### Selecting from silver-doped crystals by change in volume per atom

Question: which of 16 silver-doped crystals has a change in volume per atom of 2.08 %, within 0.10 %? The change in volume per atom is calculated for one candidate at a time with MACE-MPA-0 in MACE.

Candidates and their distance to the site's neighbours from prior calculations:

```json
[
  {"candidate": "In2Au", "crystal structure": "antifluorite", "defect": "Ag-doped, cell of 24 atoms", "mean distance to neighbours (Å)": 2.899},
  {"candidate": "LiSiNO", "crystal structure": "Pca2_1", "defect": "Ag-doped, cell of 32 atoms", "mean distance to neighbours (Å)": 2.296},
  {"candidate": "MnCoSb", "crystal structure": "half-Heusler", "defect": "Ag-doped, cell of 24 atoms", "mean distance to neighbours (Å)": 2.747},
  {"candidate": "Cu2ZnSnSe4", "crystal structure": "I-42m", "defect": "Ag-doped, cell of 32 atoms", "mean distance to neighbours (Å)": 2.619},
  {"candidate": "Mg2Al5", "crystal structure": "I4/mmm", "defect": "Ag-doped, cell of 35 atoms", "mean distance to neighbours (Å)": 2.953},
  {"candidate": "ZrO2", "crystal structure": "P4_2/nmc", "defect": "Ag-doped, cell of 24 atoms", "mean distance to neighbours (Å)": 2.083},
  {"candidate": "Zn4CdTe4Se", "crystal structure": "Imm2", "defect": "Ag-doped, cell of 50 atoms", "mean distance to neighbours (Å)": 2.743},
  {"candidate": "YNi2Si2", "crystal structure": "I4/mmm", "defect": "Ag-doped, cell of 25 atoms", "mean distance to neighbours (Å)": 2.491},
  {"candidate": "Cu2HgSiTe4", "crystal structure": "I-42m", "defect": "Ag-doped, cell of 32 atoms", "mean distance to neighbours (Å)": 2.769},
  {"candidate": "MgZn3Cd2O6", "crystal structure": "P3m1", "defect": "Ag-doped, cell of 36 atoms", "mean distance to neighbours (Å)": 2.282},
  {"candidate": "Sr2MgSO6", "crystal structure": "Fm-3m", "defect": "Ag-doped, cell of 40 atoms", "mean distance to neighbours (Å)": 2.245},
  {"candidate": "FeCoNiPt", "crystal structure": "Pmmm", "defect": "Ag-doped, cell of 32 atoms", "mean distance to neighbours (Å)": 2.698},
  {"candidate": "MgMnTe2", "crystal structure": "P-4m2", "defect": "Ag-doped, cell of 32 atoms", "mean distance to neighbours (Å)": 2.817},
  {"candidate": "YCuO2", "crystal structure": "R-3m", "defect": "Ag-doped, cell of 28 atoms", "mean distance to neighbours (Å)": 2.083},
  {"candidate": "Si3SnO8", "crystal structure": "Pmmm", "defect": "Ag-doped, cell of 36 atoms", "mean distance to neighbours (Å)": 2.049},
  {"candidate": "Mg2Zn2HgTe5", "crystal structure": "R3m", "defect": "Ag-doped, cell of 30 atoms", "mean distance to neighbours (Å)": 2.784}
]
```

For silver-doped crystals, distance to the site's neighbours and change in volume per atom have mostly moved in opposite directions in earlier results: a larger distance to the site's neighbours, a smaller change in volume per atom. Candidates are picked accordingly.

First run on Ag-doped FeCoNiPt: 1.52 %. A smaller distance to the site's neighbours should raise the result. Candidate Ag-doped Cu2ZnSnSe4 (2.619 Å) gives 1.70 %. Linear estimate from the last two results: distance to the site's neighbours about 2.452 Å. Closest remaining candidate Ag-doped YNi2Si2 (2.491 Å) gives 2.11 %. This crystal meets the target within tolerance, found after three runs. End of search.